At which biaxial strain in the (001) plane does the in-plane stress of HgCl2 (Pnma) come to -0.066 GPa, within 0.010 GPa? This is found out here by a series of calculations with vdW-DF2, carried out in VASP 6.6.1. For this question, the settings at which runs can be carried out are -1, -0.5, +0.5 and +1 %, and no others.

The search is started at +1 %, where 0.145 GPa is obtained. The result obtained so far is too high. This can be corrected by using the fact that more stretching needs more tensile stress. On that basis -0.5 % is chosen, giving -0.069 GPa. The difference from the target, -0.066 GPa, is now within the tolerance, so the search can be ended. If the runs are interpolated, exactly -0.066 GPa would be reached at about -0.479 %.